Screening crystals that contain chlorine for a target effective electron mass

This search looks for a crystal with an effective electron mass of 0.533 mₑ, within 0.010 mₑ, among 13 crystals that contain chlorine. Each candidate is calculated separately with PBEsol as implemented in VASP. For each candidate, the band gap from earlier calculations is given in the following table.

| candidate | structure | band gap (eV) |
|---|---|---|
| K2Na3Cl5 | I4/mmm | 4.8 |
| RbAg3IBrCl2 | P4/mmm | 0.4 |
| In5Cl9 | R-3c | 2.6 |
| CsKSn2Cl6 | P4/mmm | 0.5 |
| Cs2AgAuCl6 | I4/mmm | 0.5 |
| Cs2Ca2BrCl5 | Cmmm | 5.0 |
| CsRbTlSbCl6 | F-43m | 1.2 |
| SrLa2P2Cl2 | Cc | 1.0 |
| Cd4P6ICl | C2 | 1.1 |
| Na3LiICl3 | R3m | 2.7 |
| CsKAg4IBrCl4 | Pm | 2.1 |
| Rb2InAgBrCl5 | I4mm | 0.6 |
| RbInBrCl | P4mm | 2.4 |

The selection relies on a trend seen in earlier results for crystals that contain chlorine: a larger band gap mostly accompanies a larger effective electron mass.

The first candidate is CsKAg4IBrCl4, with a calculated effective electron mass of 0.447 mₑ. With the value too low, the next choice is In5Cl9, whose band gap of 2.6 eV is larger. The calculation gives 0.537 mₑ. With this result the target of 0.533 mₑ is met within the tolerance, and the search among the crystals ends here.